# Finding the biaxial strain in the (0001) plane that gives W3MoS8 (P-6m2) a chosen density

At which biaxial strain in the (0001) plane does the density of W3MoS8 (P-6m2) reach 7.695 g/cm³, to within 0.030 g/cm³? Calculations with GFN1-xTB in tblite are used to find out. The choice of settings is limited to -4.5, -3, -1.5 and 0 %, and no further values can be calculated.

We begin at -4.5 %, which gives 7.886 g/cm³. So far the result is too high. Given that stretching a crystal usually lowers its density, the setting on the side indicated is -1.5 %, and it yields 7.485 g/cm³. From the last two runs, a linear estimate places the target near -3.1 %. The run at -3 %, the nearest available, yields 7.681 g/cm³. This is within the tolerance of the target, and the search is complete.